There are 12 crystals that contain aluminium to choose from. The aim is a minimum direct gap of 6.508 eV, within 0.200 eV. Candidates are calculated one after the other with HSE06 in VASP 6.6.1. The structures used here were not relaxed with the same method. Their relaxation had been done with PBEsol. Before the search, the mean atomic mass is known for all candidates. Here are the values.

```
candidate	structure	mean atomic mass (u)
ScAl2GaO6	R3	26
Al2Ga3As2P3	Imm2	51
AlGa2InSb4	Pmm2	96
YAl3N4	P3m1	28
LaScAl2O6	Imm2	33
YAlInN3	Amm2	45
Al3Sb2As	Imm2	67
AlBAs2	P3m1	47
Al2AsP	P-4m2	40
LuAl2InO6	Cm	44
Al2InN3	I-4m2	35
Al2GaN3	P-3m1	28
```

Earlier results for crystals that contain aluminium help here. In them, mean atomic mass and minimum direct gap mostly move in opposite directions. The choice of candidate follows from this.

YAlInN3 is the first candidate. It gives a minimum direct gap of 1.099 eV. This result is too low. A crystal with a lower mean atomic mass is tried next. That is ScAl2GaO6, with a mean atomic mass of 26 u. It gives 6.545 eV. This crystal meets the target within the tolerance. No further candidates are needed.